This search targets a mean nearest-neighbour distance of 2.8755 Å (within 0.0009 Å) for CdTe (zinc blende) by varying the share of Cd replaced by Hg. All runs use PET-OMat-S in UPET 0.3.1. Only the settings 0, 25, 50, 75 and 100 % could be computed, so the answer has to be chosen from among them.

A first calculation at 25 % results in 2.8720 Å. Since the result is too low and one run does not indicate the direction, I add a run at 50 %, which gives 2.8756 Å. The result agrees with 2.8755 Å within the tolerance, which concluded the search. In total I made two runs. By interpolation between the runs, a value of exactly 2.8755 Å corresponds to roughly 49.3 %.